This part of the data set asks at which biaxial strain in the (111) plane the volume per atom of CeN (rock salt) reaches 15.877 Å³, within 0.020 Å³. The answer comes from calculations with r2SCAN in VASP. The data set contains runs for -1, -0.5, 0, +0.5 and +1 %, and for no other settings.

The first setting tried is +0.5 %, and the result is 16.057 Å³. So far the value is too high. It is known that stretching a crystal usually gives it more volume. This points to 0 % as the next setting, and the run there gives 15.964 Å³. From a straight line through the last two points, the target lies at about -0.47 %. The run at -0.5 %, which is closest to that, gives 15.871 Å³. Since this falls within the tolerance, the search is complete.

For reference, every run mentioned so far is collected in the following table in the order it was carried out.

| strain (%) | volume per atom (Å³) |
|---|---|
| 0.5 | 16.057 |
| 0 | 15.964 |
| -0.5 | 15.871 |